The question here is which of 9 crystals of space group Cm has a formation energy of −1.86 eV/atom, within 0.07 eV/atom. The formation energy was calculated with SevenNet-0+D3(BJ) in SevenNet 0.13.0, for one candidate at a time.

For all candidates, the mean atomic mass is already known. The values are given in the following table.

```
candidate,mean atomic mass (u)
HgCdTe2,142.1
Sc2Cd3SnO8,48.1
Sb4Te3Se3,110.7
CaZn3O4,37.5
Bi2Sb4Te7Se2,130.4
MgSnO2,43.8
AlGaO3,28.9
GaInO3,46.5
GaInP2,61.6
```

Earlier results for crystals of space group Cm show that those with a higher mean atomic mass mostly have a higher formation energy. We use this to guide the choice of candidates.

1. The first candidate is Bi2Sb4Te7Se2, whose formation energy comes out as −0.22 eV/atom.
2. Too high a value calls for a lower mean atomic mass. The next candidate is GaInP2, at 61.6 u, and it gives −0.26 eV/atom.
3. Since the result is too high, we moved to a lower mean atomic mass and calculated AlGaO3 (28.9 u), obtaining −2.53 eV/atom.
4. From the last two results, a straight line suggests a mean atomic mass of about 38.6 u. The nearest candidate still available is CaZn3O4, with 37.5 u, and its result is −1.80 eV/atom.

This crystal therefore meets the requirement, and no further candidates need to be calculated.